The aim was to find the number of layers that brings the ionisation energy of HfS2 (CdI2 type) to 6.239 eV, within 0.005 eV. The calculations used PBE+D3(BJ) in VASP. Runs can be performed at 1, 2, 3 and 5 layers, and at no other setting.

At 2 layers, the first calculation gave 6.310 eV.

The result exceeded the target. A second run at 3 layers was needed to see which way to move, and it gave 6.302 eV.

The last change moved toward the target but fell short. A run further on, at 5 layers, gave 6.239 eV.

This lies within the tolerance of the target value. No further runs are needed.